We want a crystal with an elastic constant C12 of 70 GPa, within 6 GPa, from a list of 12 crystals of two elements. Method: PET-OMat-S, program: UPET, one candidate per run. The table below gives the volume per atom of each candidate, taken from earlier calculations.

| candidate | structure | volume per atom (Å³) |
|---|---|---|
| Ge7Sn5 | P3 | 29.007 |
| TaC | P6_3mc | 14.133 |
| PdRu4 | P-3m1 | 14.059 |
| Ni3Ge2 | P-6m2 | 13.164 |
| YAu | CsCl type | 23.399 |
| Au2Bi | cubic Laves | 21.970 |
| GeSn | P3m1 | 30.191 |
| TiCo3 | Cu3Au type | 11.410 |
| LaPb3 | Cu3Au type | 30.924 |
| Na2Pt | P6_3/mmc | 21.663 |
| CuSn2 | fluorite | 22.865 |
| YF3 | ReO3 type | 20.920 |

Among crystals of two elements, a larger volume per atom mostly goes with a lower elastic constant C12 in earlier results. We use that to guide the choice.

PdRu4 goes first and gives 167 GPa. Too high, so we chose YAu, with a larger volume per atom of 23.399 Å³. It gives 67 GPa. That matches 70 GPa within the tolerance, so this is our crystal.